Identification of a crystal with a specified electron affinity among films that contain aluminium

The aim is to identify, among 13 films that contain aluminium, one with an electron affinity of 5.1 eV within 0.1 eV. The candidates are calculated one after the other with PBE+D3(BJ) in GPAW 26.7.0. All calculations were performed on structures that had been relaxed with PBE beforehand.

The band gap of each candidate is known from earlier calculations and is listed in the table below.

<table>
<tr><th>candidate</th><th>crystal structure</th><th>film</th><th>band gap (eV)</th></tr>
<tr><td>Al2Ga2BiSb2As(11-20)</td><td>–</td><td>9 Å, As at the surface</td><td>0.7</td></tr>
<tr><td>AlGaInAs3(11-20)</td><td>P3m1</td><td>8.3 Å</td><td>1.2</td></tr>
<tr><td>Al2Ga2BiSb2P(11-20)</td><td>–</td><td>9 Å, P at the surface</td><td>0.6</td></tr>
<tr><td>AlGaO3(100)</td><td>C2/m</td><td>5.9 Å</td><td>3.0</td></tr>
<tr><td>Al3As2P(11-20)</td><td>P3m1</td><td>6.0 Å</td><td>0.4</td></tr>
<tr><td>AlSb(110)</td><td>zinc blende</td><td>13.2 Å</td><td>0.7</td></tr>
<tr><td>AlGaAsN(11-20)</td><td>P3m1</td><td>7.2 Å</td><td>0.5</td></tr>
<tr><td>AlGaSbAs(11-20)</td><td>P3m1</td><td>10.6 Å</td><td>1.0</td></tr>
<tr><td>Al2GaP3(010)</td><td>Cc</td><td>17.5 Å</td><td>1.2</td></tr>
<tr><td>AlGa2Sb2As(100)</td><td>Imm2</td><td>8.6 Å</td><td>0.5</td></tr>
<tr><td>Al3GaAs3P(010)</td><td>Cm</td><td>10.0 Å</td><td>0.9</td></tr>
<tr><td>AlInO3(001)</td><td>C2/m</td><td>17.6 Å</td><td>0.9</td></tr>
<tr><td>Al2Ga2InAs2P3(010)</td><td>Cm</td><td>8.0 Å</td><td>1.3</td></tr>
</table>

Among films that contain aluminium, earlier results indicate that the electron affinity is mostly smaller where the band gap is larger. The candidates are selected with this in mind.

As the first candidate, Al2Ga2BiSb2P(11-20) is taken. Its electron affinity comes out as 4.2 eV. To raise the result, a crystal with a smaller band gap is required, and Al3As2P(11-20), with 0.4 eV, is selected. It gives 5.1 eV. This crystal meets the target of 5.1 eV within the tolerance and is thus the one that was sought. The search required two runs.